Screening crystals that contain phosphorus for a chosen estimated Vickers hardness

Which of these 10 crystals that contain phosphorus has an estimated Vickers hardness of 4.9 GPa, within 0.1 GPa? We calculate the estimated Vickers hardness one candidate at a time with PBEsol in the unnamed code.

The table shows the mean nearest-neighbour distance of every candidate, taken from earlier calculations.

```
candidate,mean nearest-neighbour distance (Å)
Al2Ga4Sb3P3 (P3m1),2.454
GaIn5P6 (P31m),2.465
Al2In4AsP5 (Pmm2),2.471
AlGa3As2P2 (Pm),2.380
AlGaAsP (Pm),2.384
Ga6AsPN4 (P3m1),2.033
Al2In3P5 (R3m),2.443
Al4AsP3 (Cm),2.376
Ga2In3As3P2 (R3m),2.490
Ga6Sb5P (Pmm2),2.549
```

The choice follows a trend seen for crystals that contain phosphorus. Earlier results show that a larger mean nearest-neighbour distance mostly comes with a lower estimated Vickers hardness.

Starting with Al2In4AsP5, we get 5.3 GPa. Too high, which points to a larger mean nearest-neighbour distance. Ga2In3As3P2, at 2.490 Å, gives 5.0 GPa. That is close enough to 4.9 GPa. This crystal is the answer, and the search took two runs.